Among 12 crystals that contain sulfur, the one with an effective hole mass of 0.17 mₑ, within 0.03 mₑ, was sought. The effective hole mass was calculated for one candidate at a time with PBEsol in VASP 6.6.1. The band gap of each candidate, as known from earlier calculations, is listed in the following table.

```
candidate	band gap (eV)
Pb3SeS2 (P31m)	1.130
MgZn2TeS2 (P3m1)	0.457
Mg7CdTe2Se2S4 (Pm)	1.557
HfS2 (Fd-3m)	0.409
Cd8TeSe4S3 (P3m1)	0.639
Cs2LiVS4 (Fddd)	1.573
K2Y2S3O (Pm)	2.192
CsInS2 (I-42d)	1.914
NbAg3Te3S (R3m)	0.901
MgZn7Se2S6 (P3m1)	1.519
Ca6Si2SO (C2/m)	0.569
Mg3Cd5Hg2Se8S2 (Pm)	0.360
```

The selection was guided by earlier results for crystals that contain sulfur, in which a larger band gap is mostly accompanied by a larger effective hole mass. The search was begun with MgZn7Se2S6, for which 0.39 mₑ was obtained. As the value exceeded the target, Pb3SeS2, whose band gap is smaller at 1.130 eV, was calculated next and gave 0.24 mₑ. A straight line through the last two results places the target at a band gap of about 0.948 eV. Of the remaining candidates, NbAg3Te3S comes nearest (0.901 eV), and it gave 0.38 mₑ. Contrary to expectation, the result for NbAg3Te3S lies further from the target, so the band gap alone is not decisive. Further candidates were then calculated. A crystal with a smaller band gap was needed after this high value, and Cd8TeSe4S3, at 0.639 eV, was calculated, giving 0.21 mₑ. According to a linear estimate, a band gap of about 0.577 eV is required. The nearest candidate left is Ca6Si2SO, at 0.569 eV, which gave 0.20 mₑ. Since the result corresponds to the target of 0.17 mₑ, this crystal was taken as the one sought.